## Search among crystals that contain sulfur for a target band gap

Goal: find among 9 crystals that contain sulfur a crystal whose band gap is 1.467 eV, within 0.020 eV. Each candidate was calculated separately with PBEsol0 in VASP. All calculations started from structures that had been relaxed with rev-vdW-DF2. Each candidate's mean atomic mass was available before the search:

| candidate | mean atomic mass (u) |
|---|---|
| Bi2Sb6SeS11 (Pm) | 79.0 |
| Ge2Sn2Se3S (Pm) | 81.5 |
| BiSb3Se2S4 (Pm) | 86.0 |
| BiSb3S6 (R3m) | 76.7 |
| P2TeSeS (C2/m) | 60.1 |
| Sc2Ge2S5 (P-3m1) | 43.9 |
| BiSb3Se5S (Pm) | 100.1 |
| Sn2SbAsTe4S (C2/m) | 108.5 |
| Bi2TeSeS (C2/m) | 131.3 |

Earlier results had shown that, for crystals that contain sulfur, the mean atomic mass and band gap mostly move in opposite directions, a higher mean atomic mass going with a smaller band gap. This informed the choice.

1. The search began with Sn2SbAsTe4S. Its band gap was 0.536 eV.
2. This was too low, so a crystal with a lower mean atomic mass came next: Sc2Ge2S5, whose mean atomic mass is 43.9 u. It gave 1.997 eV.
3. A straight line through the last two results put the target at a mean atomic mass of about 67.3 u. The nearest remaining candidate was P2TeSeS (60.1 u), which gave 1.471 eV.

P2TeSeS gave 1.471 eV, which met the target. That was three runs in total.